## LiAgS (Cmcm): finding the biaxial strain in the (010) plane that gives the wanted volume per atom

The task: find the biaxial strain in the (010) plane at which LiAgS (Cmcm) has a volume per atom of 17.26 Å³, within 0.05 Å³. We use PBE+D3(BJ) in VASP for each run. Pick from -2, -1, 0, +1 and +2 %. Those are the only settings we can run.

The first run, at +2 %, gives 18.01 Å³. With the value too high, we look to what we know: stretching a crystal usually gives it more volume. This points to +1 %, which gives 17.80 Å³. A straight line through the last two points meets the target at roughly -1.6 %. So we try -2 % next. The result is 17.12 Å³. From the last two runs, a linear estimate puts the target at about -1.4 %. We take -1 %, the closest available. It gives 17.35 Å³. Here the search ends without a match. Between the neighbouring settings -2 % and -1 %, the results bracket 17.26 Å³. Neither is close enough. The closer one is -1 %, at 17.35 Å³. A straight-line estimate puts the target at roughly -1.4 %.